We search for the share of Sn replaced by Ti that brings the lattice parameter a of SnO2 (Pa-3) to 5.17 Å, with a tolerance of 0.01 Å. Each run uses PBE in Quantum ESPRESSO 7.5. The calculations can be set up for the following settings and no others: 0, 25, 50, 75 and 100 %.

At 50 %, the first calculation yields 5.03 Å. The result falls short of the target. A second run at 25 % is needed to see the trend, and it yields 5.10 Å. The direction was right, the step too short. Going further to 0 % gives 5.17 Å. The value is close enough to the target, so the search ends after three runs.